Task for TaNbN2 (Pmm2): tune the pressure until the lattice parameter a hits 2.8237 Å, within 0.0020 Å. All runs use LDA in VASP. The only settings we can calculate are 0, 5, 10 and 15 GPa.

The run at 0 GPa gives 2.8501 Å.

So far the value is too high, and pressure usually shortens the lattice parameters. This points to 5 GPa as the next setting. It gives 2.8394 Å.

The linear estimate from the last two runs points to 12.3 GPa. We run at 10 GPa, the closest setting we have, and get 2.8292 Å.

A straight line through the last two runs reaches the target at about 12.7 GPa. The nearest available setting is 15 GPa, and it gives 2.8196 Å.

The search ends here without a setting that fits. Results for 10 GPa and 15 GPa lie on either side of 2.8237 Å, and neither is close enough. Of the two, 15 GPa is closest, giving 2.8196 Å. Interpolating linearly between them gives about 12.9 GPa.